Which biaxial strain in the (0001) plane brings the band gap of Mg6Cd2Se3S5 (P3m1) to 2.656 eV, within 0.006 eV? The answer is sought with mBJ in VASP. All structures were taken after a relaxation with PBEsol. Calculations are available only at the following settings: -1.5, 0, +1.5 and +3 %.

A first calculation at +3 % yields 2.707 eV. Starting at an extreme setting gave a value above the target. The remaining candidates therefore all lie on one side, and +1.5 % is tried next. The result is 2.693 eV. From the last two runs, a linear estimate gives about -2.5 %. The closest available setting, -1.5 %, yields 2.579 eV. The linear estimate from the last two runs is about +0.5 %. We take 0 %, the nearest setting available, and obtain 2.654 eV. Here the result meets the tolerance, and the search ends.